## Which biaxial strain in the (001) plane gives the wanted density for Cd3TeSeS (Imm2)

This search looks for the biaxial strain in the (001) plane that gives Cd3TeSeS (Imm2) a density of 5.47 g/cm³. The tolerance is 0.01 g/cm³. Each run uses PET-OMAD-S in UPET 0.3.1. The search is limited to -1, 0, +1 and +2 %. Runs cannot be made at any other setting.

The opening run uses -1 %. It yields 5.56 g/cm³. The value so far is too high. It is known that stretching a crystal usually lowers its density. The next setting is therefore 0 %. It gives 5.53 g/cm³.

The last two runs define a straight line. It meets the target near +2.0 %. The run is made at +2 %, the nearest setting, and gives 5.47 g/cm³. That is close enough to 5.47 g/cm³. No further runs are needed.